Biaxial strain in the (001) plane as a control on the density of HfTa3NbC5 (Imm2)

I now ask what biaxial strain in the (001) plane brings the density of HfTa3NbC5 (Imm2) to 12.926 g/cm³, allowing a tolerance of 0.030 g/cm³. To find out, I carried out a series of PBE calculations in VASP 6.6.1. Calculations are available only at the following settings: -1.5, -0.75, 0, +0.75 and +1.5 %.

The run at -0.75 %, with which I began, gives 12.806 g/cm³.

The value so far is too low. Since stretching a crystal usually lowers its density, I move to -1.5 %, which gives 12.944 g/cm³.

That is close enough to 12.926 g/cm³, and the search is complete.